**Selecting from crystals that contain platinum by maximum zone-centre phonon frequency without LO shift**

Task: among 10 crystals that contain platinum, identify one whose maximum zone-centre phonon frequency without LO shift is 232 cm⁻¹ to within 8 cm⁻¹. The maximum zone-centre phonon frequency without LO shift is obtained with MACE-MPA-0 calculations in MACE, one crystal at a time. Known values of mean atomic mass for the candidates:

\begin{tabular}{lrr}
\hline
candidate & structure & mean atomic mass (u) \\
\hline
Co2Pd5Pt & Pm & 105.6 \\
Fe3Ni4Pt & P4/mmm & 74.7 \\
MnFe2PtB4 & Pm & 50.6 \\
Co4PdPt5 & P4/m & 131.8 \\
CuAgPtIr & P3m1 & 139.7 \\
PtIrMo6 & Pm-3 & 120.4 \\
Fe2Co3Pt & Cmmm & 80.6 \\
PdPt3Si2 & Amm2 & 124.6 \\
Pd2Pt2SiGe3 & Pm & 106.1 \\
MnFe4Pt5 & P2/m & 125.4 \\
\hline
\end{tabular}

We are guided by earlier results for crystals that contain platinum: where the mean atomic mass is higher, the maximum zone-centre phonon frequency without LO shift is mostly lower.

Candidate 1 is PdPt3Si2, with a maximum zone-centre phonon frequency without LO shift of 383 cm⁻¹.

Above target, so the next candidate has a higher mean atomic mass. This is Co4PdPt5, at 131.8 u, giving 212 cm⁻¹.

A linear estimate from the last two results gives a mean atomic mass of roughly 131.0 u. The closest remaining candidate is MnFe4Pt5, at 125.4 u, which gives 234 cm⁻¹.

That is close enough to the target, so this crystal is the answer.